Calculations with PBEsol in GPAW 26.7.0 are carried out on 11 crystals that contain gallium, one at a time, to find one with a density of states near the Fermi level of 0.205 states/eV per atom, within 0.050 states/eV per atom.

The volume per atom of each candidate is known from earlier calculations and is listed below.

```
candidate  structure  volume per atom (Å³)
Nb6AlGa         Pm-3                16.859
GaInTe2       P4/mmm                26.841
NaLiGa8         C2/m                19.342
GaSbAs2          R3m                27.997
LiGa2Co      Heusler                12.334
BaZn3Ga         I4mm                21.234
GaTlSb2       P4/mmm                25.323
Li2GaPt        F-43m                13.610
YGaSi          P-62m                19.187
Ga2BSb3         P3m1                24.828
Mn3Ga          Pm-3n                11.245
```

Previous calculations on crystals that contain gallium show a tendency for the density of states near the Fermi level to be lower when the volume per atom is larger. This tendency informs the choice of the next candidate.

Starting with Nb6AlGa, the result obtained is 1.391 states/eV per atom.

As the result is too high, a candidate with a larger volume per atom is taken next. For GaSbAs2 (27.997 Å³), the calculation gives 0.211 states/eV per atom.

This crystal meets the criterion, and no further candidates need to be examined.